Finding the strain along [001] under uniaxial stress that gives CdTe (zinc blende) a prescribed transverse strain

The question to be answered is at which strain along [001] under uniaxial stress the transverse strain of CdTe (zinc blende) reaches 1.2 %, within 0.1 %. It is answered by calculations with r2SCAN in VASP 6.6.1. It is assumed that runs are possible at -3, -1.5, +1.5 and +3 % and at no other settings.

The first run, at +3 %, gives −1.2 %. The next setting is fixed by the observation that a crystal that is stretched in one direction usually shrinks across it. As the present value is too low, the run is made at −1.5 %. It gives 0.6 %. The linear estimate from the last two runs is about −3.0 %. Since −3 % is the nearest available setting, it is chosen, and it gives 1.2 %. With 1.2 % at −3 %, the result lies within the tolerance, and the search is ended after three runs.